Calculations with UPET 0.3.1 at the PET-OMat-S level are used to find the biaxial strain in the (100) plane at which Ti2TaNb3N6 (Cm) has a mean nearest-neighbour distance of 2.1254 Å ± 0.0010 Å. No runs are provided outside the set -2.4, -1.2, 0, +1.2 and +2.4 %.

Starting value: 2.1213 Å at -1.2 %. Value so far: too low. Physically, stretching a crystal usually moves its atoms apart. The search therefore moves to 0 %, with the result 2.1279 Å. The target 2.1254 Å is bracketed but not met. The results for -1.2 % and 0 %, two neighbouring settings, both miss the tolerance. 0 % is the closer of the two, with 2.1279 Å. A linear fit through both results meets 2.1254 Å at about -0.5 %.